Searching among films with (001) faces that contain arsenic for a wanted work function

There are 9 films with (001) faces that contain arsenic to choose from. The target is a work function of 4.61 eV, with a tolerance of 0.04 eV. The candidates are calculated one after another with PBE in VASP 6.6.1. We begin with known values. The following table gives the mean nearest-neighbour distance of each candidate from earlier calculations.

<table>
<tr><th>candidate</th><th>crystal structure</th><th>film</th><th>mean nearest-neighbour distance (Å)</th></tr>
<tr><td>GaCo2As(001)</td><td>P2_1</td><td>4.7 Å</td><td>2.35</td></tr>
<tr><td>Hg2As3I(001)</td><td>C2/c</td><td>16.6 Å</td><td>2.62</td></tr>
<tr><td>InAs(001)</td><td>rock salt</td><td>8.6 Å</td><td>2.84</td></tr>
<tr><td>VAs(001)</td><td>Pnma</td><td>9.4 Å</td><td>2.45</td></tr>
<tr><td>ZrAs2(001)</td><td>Pnma</td><td>18.2 Å</td><td>2.70</td></tr>
<tr><td>LiCoAs(001)</td><td>P4/nmm</td><td>12.3 Å</td><td>2.46</td></tr>
<tr><td>CoNiAs2(001)</td><td>Pnnm</td><td>7.2 Å</td><td>2.33</td></tr>
<tr><td>Lu2BiAs(001)</td><td>–</td><td>12 Å, As at the surface</td><td>2.90</td></tr>
<tr><td>NiAsSe(001)</td><td>P2_13</td><td>11.8 Å</td><td>2.39</td></tr>
</table>

Among films with (001) faces that contain arsenic, a larger mean nearest-neighbour distance mostly goes with a smaller work function. This is known from earlier results. It helps us choose the next candidate.

First, ZrAs2(001) is calculated. The result is 4.28 eV. The value lies below the target. A crystal with a smaller mean nearest-neighbour distance is therefore next. This is Hg2As3I(001), at 2.62 Å. The result is 4.38 eV. I drew a straight line through the last two results. It meets the target at a mean nearest-neighbour distance of roughly 2.44 Å. VAs(001) is nearest to this, with 2.45 Å, and gives 4.62 eV. With 4.62 eV, VAs(001) is a match. In total, three runs were made.